## Screening crystals of space group R3m for a chosen minimum direct gap

Our goal is a crystal with a minimum direct gap of 0.6 eV, allowing 0.1 eV either way. There are 12 crystals of space group R3m to choose from, and each calculation, done with r2SCAN+D3(BJ) in VASP, covers one of them.

Earlier calculations give the volume per atom for each candidate, as listed here.

| candidate | volume per atom (Å³) |
|---|---|
| HgPbTe2 | 38.3 |
| CdSnS2 | 27.5 |
| MoTeSe | 22.8 |
| SnPbP2 | 30.9 |
| MoSeS | 19.0 |
| GaBiTeSe2 | 27.3 |
| Al4AsP3 | 20.8 |
| AlInSbP | 27.1 |
| Al3In2Sb5 | 31.2 |
| GaInAs2 | 25.3 |
| MoH3F3 | 8.2 |
| GaInTe2 | 33.1 |

Among crystals of space group R3m, a larger volume per atom has mostly gone with a smaller minimum direct gap in earlier results, which tells us where to look.

First up is GaBiTeSe2, with a result of 1.0 eV. Too high a result points to a larger volume per atom, and SnPbP2, at 30.9 Å³, is calculated next, yielding 1.1 eV. The value for SnPbP2 went the wrong way. This shows that the volume per atom is only a rough guide. Since the result exceeds the target, the next candidate has a larger volume per atom. This is GaInTe2 (33.1 Å³), which gives 0.6 eV. So this crystal is the one we were looking for.